Target: minimum direct gap of K2Sn2SbAs (P3m1) equal to 0.43 eV within 0.01 eV, varying strain along [1-100] under uniaxial stress. Method PBE, code GPAW 26.7.0. Only -2, -1, 0, +1 and +2 % can be run, and nothing in between.

I began at −2 % and got 0.26 eV.

Too low at the extreme setting means the remaining settings are all on one side. The next run uses −1 % and returns 0.36 eV.

From a linear estimate the target lies at about −0.3 %, so next is 0 %, the closest available. It gives 0.40 eV.

A straight line through the last two runs hits the target at about +0.7 %. The nearest available setting is +1 %, which gives 0.41 eV.

A straight-line estimate through the last two runs gives about +3.0 %. Running the nearest setting, +2 %, yields 0.43 eV.

That is close enough to 0.43 eV to be within the tolerance, so no further runs are needed.